## Dependence of the density of Zn3HgTe2S2 (P3m1) on biaxial strain in the (0001) plane

At which biaxial strain in the (0001) plane does the density of Zn3HgTe2S2 (P3m1) reach 6.045 g/cm³, within 0.009 g/cm³? Stillinger-Weber calculations in LAMMPS 22 Jul 2025 are used to find out. Runs are available only at -3, -2, -1 and 0 %.

The first run, at 0 %, gives 5.856 g/cm³. The result so far is too low. Since stretching a crystal usually lowers its density, the next run uses −1 %, which gives 5.919 g/cm³. A straight line through the last two runs reaches the target at about −3.0 %. The nearest available setting, −3 %, gives 6.040 g/cm³. This meets the target: at −3 %, the value is 6.040 g/cm³, after three runs.